**Dependence of the lattice parameter a of Pd2TeSe3 (single layer) on share of Se replaced by S**

At what share of Se replaced by S does the lattice parameter a of Pd2TeSe3 (single layer) reach 5.6229 Å within 0.0100 Å? Runs with PET-OMAD-S in UPET settle this. Calculations are available only at 0, 33.3, 66.7 and 100 %, so the answer must be chosen from these settings.

In the first run, at 100 %, the value obtained is 5.4991 Å. The value from the first run, made at a limiting setting, falls below the target. The search therefore continues on the only side left, where 66.7 % gives 5.5891 Å. Moving on in the same direction to 33.3 % gives 5.6259 Å, since the previous step had not gone far enough. The result is within the tolerance, which ends the search after three runs. An interpolation between runs gives about 36.0 % as the setting for exactly 5.6229 Å.